This search looks for the strain along [001] under uniaxial stress that brings the volume per atom of MgCdHg2Te4 (Pmm2) to 34.95 Å³, with a tolerance of 0.01 Å³, using r2SCAN calculations run in VASP 6.6.1. We were able to run the calculations at -1.5, -0.75, 0, +0.75 and +1.5 %, and at no other settings.

We begin at +0.75 %, which yields 35.06 Å³. With the value too high, the choice of the next setting follows from the fact that stretching a crystal usually gives it more volume. Accordingly, -0.75 % is tried next, and it yields 34.95 Å³. The search is therefore complete after two runs.